Among 11 crystals of space group Pnma, we look for one with a volume per atom of 14.00 Å³ within 0.40 Å³. PBE calculations in VASP 6.6.1 handle one candidate after the other. The following table gives the known mean atomic mass for all candidates.

| candidate | mean atomic mass (u) |
|---|---|
| Ba2Pb | 160.6 |
| CoWP | 91.2 |
| SmFeSn | 108.3 |
| YCrO3 | 37.8 |
| DyNiSn | 113.3 |
| TaNiP2 | 75.4 |
| HfCrSi | 86.2 |
| TbFeAg | 107.5 |
| SrNbO3 | 45.7 |
| MoP | 63.5 |
| FeRhSi | 62.3 |

The search draws on a trend from earlier results: crystals of space group Pnma with a higher mean atomic mass mostly have a larger volume per atom.

We start with YCrO3, whose volume per atom comes out as 11.16 Å³. That is too low, so the next candidate has a higher mean atomic mass: SrNbO3, at 45.7 u. It gives 13.33 Å³. A linear estimate from the last two results places the target near a mean atomic mass of 48.1 u. The closest remaining candidate is FeRhSi, at 62.3 u, which yields 12.56 Å³. With FeRhSi, the value moves away from the target, which shows that the mean atomic mass is not the only factor at work. Since the value is too low, we move to a higher mean atomic mass and calculate TaNiP2 (75.4 u), which yields 13.80 Å³. This crystal reaches the target of 14.00 Å³ within the tolerance, and the search stops.